This page records a search for the strain along [0001] under uniaxial stress that gives Cd4Te2SeS (P3m1) a volume per atom of 30.32 Å³, within 0.02 Å³. All runs were made with PBEsol in VASP 6.6.1. No settings other than -2, -1, 0, +1 and +2 % are accessible for the runs.

A starting run at 0 % yields 30.21 Å³.

It is known that stretching a crystal usually gives it more volume. With the current value too low, the search was therefore moved to +2 %, which gave 30.43 Å³.

A straight line through the last two runs reaches the target at about +1.0 %. The nearest available setting, +1 %, gives 30.32 Å³.

The result lies close enough to the target, and no further runs are needed. In total, three runs were made.